The aim is to locate the biaxial strain in the (001) plane for which the band gap of HfSnO4 (Cmmm) comes to 2.376 eV within 0.008 eV, using PBEsol in ABINIT. Keep in mind that the available settings are limited to -1, -0.5, 0, +0.5 and +1 %.

At −1 %, the first result is 2.401 eV.

The first run used the setting at the very end of the range, and its result was too high, so the search continued with the settings on the only side left, beginning with −0.5 %. It gave 2.361 eV.

The search ends without a match. Between −1 % and −0.5 %, two adjacent settings, the result passes through 2.376 eV, but neither falls within the tolerance. The nearer of the two is −0.5 %, giving 2.361 eV, and a linear estimate places the target near −0.69 %.